Screening films that contain niobium for a given work function

Which of 16 films that contain niobium has a work function of 4.24 eV, within 0.06 eV? To answer this, the work function is computed with PBE, using Quantum ESPRESSO 7.5, for one candidate at a time.

The table below lists the mean nearest-neighbour distance of each candidate, taken from earlier calculations.

| candidate | crystal structure | film | mean nearest-neighbour distance (Å) |
|---|---|---|---|
| Nb3VC2N2(11-20) | P-6m2 | 9.1 Å | 2.0470 |
| NbAl(11-20) | WC type | 8.8 Å | 2.7749 |
| Sr2TiNbO6(100) | I4/m | 5.6 Å | 1.9965 |
| HfNbCN(11-20) | R3m | 8.0 Å | 2.1252 |
| Nb2CO(11-20) | P-6m2 | 9.0 Å | 2.1758 |
| NbPd3(100) | I4/mmm | 7.9 Å | 2.6754 |
| NbC(0001) | P6_3/mmc | 11.1 Å | 2.1293 |
| Zr2TiNbN4(010) | C2/m | 7.9 Å | 2.0975 |
| NbReSi4(100) | C2/m | 4.0 Å | 2.5559 |
| TaNbMo2(010) | – | 9 Å, Nb at the surface | 2.7320 |
| TaNbN2(10-10) | P-3m1 | 7.6 Å | 2.1593 |
| Nb2SiC(110) | P4/mmm | 4.8 Å | 2.2441 |
| HfNbN2(11-20) | P-6m2 | 7.6 Å | 2.1284 |
| Nb3B2(100) | P4/mbm | 9.3 Å | 2.1658 |
| TiNbSi2Ge2(100) | C2 | 6.5 Å | 2.5938 |
| Ta2NbN3(10-10) | P-62m | 17.7 Å | 2.1925 |

In earlier results for films that contain niobium, those with a larger mean nearest-neighbour distance mostly had a larger work function. The search relies on this trend when choosing candidates.

The first calculation is made for NbC(0001) and yields 3.60 eV.

Because the last result is too low, the search moves to a crystal with a larger mean nearest-neighbour distance, namely NbReSi4(100) (2.5559 Å). The result is 4.51 eV.

Because the last result is too high, the search moves to a crystal with a smaller mean nearest-neighbour distance, namely Nb2SiC(110) (2.2441 Å). The result is 4.53 eV.

The value for Nb2SiC(110) runs against the expected trend and lies further from the target. Other factors besides the mean nearest-neighbour distance play a part, and the search continues. Since the result is above the target, a crystal with a smaller mean nearest-neighbour distance is chosen next. This is TaNbN2(10-10), whose mean nearest-neighbour distance is 2.1593 Å, and its result is 4.20 eV.

That result is within the tolerance, so this is the crystal that was sought.